We ask at which biaxial strain in the (0001) plane the mean nearest-neighbour distance of LaFeO3 (R-3c) reaches 2.058 Å, within 0.003 Å. PBE calculations in VASP 6.6.1 answer this. Calculations are available only at -4.5, -3, -1.5 and 0 %.

At 0 %, the result is 2.093 Å.

So far the value is too high. The next setting is -1.5 %, chosen because stretching a crystal usually moves its atoms apart. It gives 2.076 Å.

A straight line through the last two points meets the target near -3.1 %. We take -3 %, the nearest setting, which gives 2.060 Å.

This value is close enough to 2.058 Å. The search is complete after three runs.